Screening crystals of space group Pmm2 for a wanted maximum zone-centre phonon frequency without LO shift

This search covers 14 crystals of space group Pmm2 and looks for a maximum zone-centre phonon frequency without LO shift of 639.1 cm⁻¹ within 20.0 cm⁻¹, using PBE as implemented in Quantum ESPRESSO 7.5 for one candidate after another.

Earlier calculations give the mean nearest-neighbour distance for each candidate, as listed below.

| candidate | mean nearest-neighbour distance (Å) |
|---|---|
| Al3GaAs2P2 | 2.4176 |
| Al3InSb4 | 2.7118 |
| CaTi2PbO6 | 1.9700 |
| InBAsP | 2.2232 |
| WMoN2 | 2.1774 |
| GaInSbP | 2.5556 |
| Sc3GaN4 | 2.0783 |
| SrPbPI | 2.9084 |
| AlInSbAs | 2.6149 |
| ZnCdSeS | 2.4621 |
| MgMnSeS | 2.4758 |
| WMoSiN | 2.2757 |
| CaPbPI | 2.8255 |
| BaPbPI | 2.9922 |

Earlier results tell us that for crystals of space group Pmm2, the maximum zone-centre phonon frequency without LO shift is mostly lower when the mean nearest-neighbour distance is larger. That guides the choice here.

We begin with Al3InSb4 and obtain 316.1 cm⁻¹.

Too low. The next candidate is Sc3GaN4, with a smaller mean nearest-neighbour distance of 2.0783 Å, and it gives 642.5 cm⁻¹.

The result lies within the tolerance, so this crystal is the one we wanted.